Which biaxial strain in the (100) plane gives HfNbV2O8 (C2/m) a mean nearest-neighbour distance of 2.0258 Å, within 0.0010 Å? Runs with PET-OMat-S in UPET settle it. The available settings are -1.2, 0, +1.2 and +2.4 %, and no others can be run.

First run: 0 %, result 2.0141 Å. The current value is too low. It is known that stretching a crystal usually moves its atoms apart. This points to +1.2 %, and the run there gives 2.0204 Å. The last two results, joined by a straight line, hit the target at about +2.2 %. A run at +2.4 %, the nearest setting, gives 2.0259 Å. The result lies within the tolerance, so no further run is needed.